Which share of S replaced by Te gives TaS2 (single layer) a work function of 5.8 eV, to within 0.1 eV? We find out by calculating with LDA in GPAW 26.7.0. We take the crystal structures as relaxed beforehand with PBEsol, and compute everything here on top of them. The runs are limited to 0, 25, 75 and 100 %, and nothing in between.

Our first try is at 25 %, and it comes out at 5.6 eV.

That lands below the target. To see which way to go, we run a second time at 75 % and get 5.2 eV.

That step goes the wrong way, so we cross over to 0 %, on the other side, and get 6.2 eV.

Here the search runs out of settings. 5.8 eV sits between what 0 % and 25 % give, and those two are neighbours, but each falls outside the tolerance. The best we have is 25 % at 5.6 eV. A straight line between their results crosses 5.8 eV near 17 %.